Target: a volume per atom of 41.09 Å³, within 1.00 Å³. Candidates: 13 crystals of space group Cmmm. Method: PBE in VASP, one calculation per candidate. Here is the mean atomic mass of every candidate, which is known beforehand.

| candidate | mean atomic mass (u) |
|---|---|
| ScB2Sb3 | 72 |
| Sc2AlP3 | 35 |
| SnPb3Se4 | 132 |
| MgSi3N | 25 |
| TbMo | 127 |
| Be2B3 | 10 |
| Rb3Ir2 | 128 |
| Dy3GaS2 | 104 |
| In4TeS | 103 |
| Ti2H | 32 |
| LiC2 | 10 |
| Cs | 133 |
| BaMg3F8 | 30 |

Among crystals of space group Cmmm, a higher mean atomic mass has mostly gone with a larger volume per atom in earlier results. That is used here to pick candidates. For the first candidate, LiC2, the calculated volume per atom is 13.21 Å³. Too low, so the next pick has a higher mean atomic mass. That is Sc2AlP3, at 35 u, and it comes out at 20.32 Å³. By a straight line through the two latest points, the target corresponds to a mean atomic mass of about 108 u. We pick Dy3GaS2, at 104 u, and get 43.34 Å³. The last two results, taken on a straight line, suggest a mean atomic mass of roughly 97 u. Nearest to that among the rest is In4TeS (103 u), giving 40.46 Å³. This crystal fits the target, and the search ends here.